For GaAs (zinc blende), the strain along [110] under uniaxial stress is sought at which the minimum optical phonon frequency comes to 268.41 cm⁻¹ (within 0.20 cm⁻¹). Calculations with PBEsol in GPAW were used for this. Apart from -2.4, -1.2, +1.2 and +2.4 %, no settings are accessible to the runs.

The initial run was done at -1.2 % and yields 267.97 cm⁻¹.
Because the value lies below the target and the direction is unknown after one run, a run at +1.2 % followed. It gives 263.83 cm⁻¹.
The last step went the wrong way, so -2.4 %, on the other side, is tried next. It gives 268.48 cm⁻¹.
The run at -2.4 % gives 268.48 cm⁻¹, which is within the tolerance. The search is therefore complete after three runs.
If the runs are interpolated, exactly 268.41 cm⁻¹ corresponds to about -2.24 %.